Determination of the biaxial strain in the (001) plane at which NdRh3C (Pm-3m) attains a given density

For NdRh3C (Pm-3m), the density depends on the biaxial strain in the (001) plane. The aim is to find the setting that gives 10.71 g/cm³ within a tolerance of 0.02 g/cm³, and PBEsol calculations in VASP are used for this. Calculations can be carried out at the following settings only: -1.5, -0.75, 0, +0.75 and +1.5 %.

First, the calculation is carried out at 0 %. The result is 10.64 g/cm³. It is known that stretching a crystal usually lowers its density. With the current value too low, the setting is therefore moved to -0.75 %, and 10.72 g/cm³ is obtained.

The result agrees with the target within the tolerance, so the search is stopped after two runs. Interpolation between the calculated points places exactly 10.71 g/cm³ at roughly -0.656 %.